Searching crystals that contain aluminium for a wanted minimum direct gap

Our task is to find, among 11 crystals that contain aluminium, a crystal whose minimum direct gap is 1.42 eV, within 0.10 eV. We use PBE+D3(BJ) in Quantum ESPRESSO 7.5 and calculate one candidate after another. Keep in mind that the structures were first relaxed with PBE, and only then were the values calculated with another method.

For every candidate, the mean atomic mass is known in advance:

| candidate | mean atomic mass (u) |
|---|---|
| AlGaIn2O6 (Cm) | 42.23 |
| Al2O3 (R-3c) | 20.39 |
| AlAgO2 (R-3m) | 41.71 |
| Al2AsP (R3m) | 39.96 |
| AlB3N4 (R3m) | 14.43 |
| GaAlP2 (R3m) | 39.66 |
| AlGaIn2S6 (Cm) | 51.87 |
| AlN (zinc blende) | 20.49 |
| AlGaIn2Se6 (Cm) | 80.02 |
| AlIn3O6 (R3) | 46.74 |
| Al4SbAsP2 (R3m) | 45.82 |

Earlier results for crystals that contain aluminium show that those with a higher mean atomic mass mostly have a smaller minimum direct gap. We use this to guide our choice.

1. Our first candidate, AlAgO2, gives 1.73 eV.
2. To bring the value down, we go to a crystal with a higher mean atomic mass: Al4SbAsP2, at 45.82 u. This gives 0.60 eV.
3. Following a straight line through the two latest results, we want a mean atomic mass near 42.84 u. AlGaIn2O6, with 42.23 u, is the closest one left. It gives 1.41 eV.

This crystal matches the target of 1.42 eV, so we are done after three runs.